The mean nearest-neighbour distance of GeO2 (rutile) is to reach 1.7976 Å within 0.0030 Å. The thickness of a film with (100) faces needed is found by calculations with rigid-ion Morse in LAMMPS. The available settings are limited to 6.7, 11.2, 15.6 and 20.1 Å.

Starting at 20.1 Å, the result is 1.8610 Å. The first run used the extreme setting, and its value was too high, so only settings on one side remain. Next is 15.6 Å, giving 1.8510 Å.

Right direction, not far enough. Next 11.2 Å: 1.8331 Å. Correct direction but too small a step. Run at 6.7 Å gives 1.7993 Å. That matches 1.7976 Å within tolerance, and the search stops here, after four runs.